To find which of 14 crystals that contain lanthanum has a formation energy of −3.4199 eV/atom within 0.1000 eV/atom, I calculated the candidates one by one with PBEsol in Quantum ESPRESSO 7.5.

The volume per atom of each candidate is known from earlier calculations and is listed below.

| candidate | structure | volume per atom (Å³) |
|---|---|---|
| LiLaTi2O6 | P4/mmm | 11.46 |
| NaLi2LaSb2 | P-3m1 | 23.78 |
| La4Te2S3O | C222 | 27.39 |
| La4Al3GaO12 | R-3 | 11.04 |
| LaSc6AlN8 | C2/m | 11.74 |
| KLaHf2O6 | P4/mmm | 13.55 |
| Sr6Ca3La5 | Pm | 42.03 |
| SrLa3 | Cu3Au type | 37.28 |
| LaZnNi | P-62m | 18.94 |
| La2AlRuO6 | P4/mmm | 11.45 |
| LaRu3SiGe | P6/mmm | 16.72 |
| La2CF | R-3m | 18.96 |
| LaScAl2O6 | R3 | 10.38 |
| La2VPtO6 | P4/mmm | 12.35 |

In earlier results for crystals that contain lanthanum, the ones whose volume per atom is larger mostly have a formation energy that is higher. This trend, which I apply only within crystals that contain lanthanum, guided the choice.

For the first candidate, La2VPtO6, the calculation gives −2.3072 eV/atom.

The value is above the target. Moving to a smaller volume per atom, I calculated LaScAl2O6, whose volume per atom is 10.38 Å³, and found −3.3272 eV/atom.

This crystal is therefore the one I was looking for.